Using G0W0@PBEsol in VASP, we calculated the band gap of one candidate at a time, looking among 9 crystals of space group P-3m1 for a value of 0.74 eV within 0.03 eV. Before these calculations, the crystal structures had been relaxed with rev-vdW-DF2. For every candidate, the mean atomic mass had been known beforehand. The table below gave it.

| candidate | mean atomic mass (u) |
|---|---|
| Si3H | 21 |
| Ge2Sb2Te5 | 114 |
| Ga2Ge2O5 | 41 |
| Sc2Pb2Se5 | 100 |
| Pb2Bi2Se5 | 136 |
| Sc2Ge2S5 | 44 |
| Ge2As2Te5 | 104 |
| In2Ge2O5 | 51 |
| Sc2Ge2Se5 | 70 |

For crystals of space group P-3m1, earlier results indicated that a higher mean atomic mass mostly went with a smaller band gap. We used this to choose among the candidates.

Starting with Ge2Sb2Te5, we found a band gap of 0.34 eV.

The value lay below the target, so the search moved to a lower mean atomic mass. For Sc2Ge2Se5, with 70 u, the calculation gave 1.07 eV.

A straight line through the last two results put the target at a mean atomic mass of about 90 u. Of the remaining candidates, Sc2Pb2Se5 came nearest, at 100 u, and gave 0.73 eV.

The value was close enough to 0.74 eV, and the search stopped with this crystal.